The density of ReMoS4 (P-6m2) is to be brought to 6.69 g/cm³, within 0.02 g/cm³, by a suitable choice of pressure. The calculations use rev-vdW-DF2 in VASP 6.6.1. Runs are possible at 0, 1, 2 and 3 GPa, and not at any setting in between.

The result of the first run, at 0 GPa, is 6.43 g/cm³. It is known that pressure raises the density. As the value obtained so far is too low, the search moves to 2 GPa, and the result there is 6.70 g/cm³. Since this falls within the tolerance, the search is complete after two runs.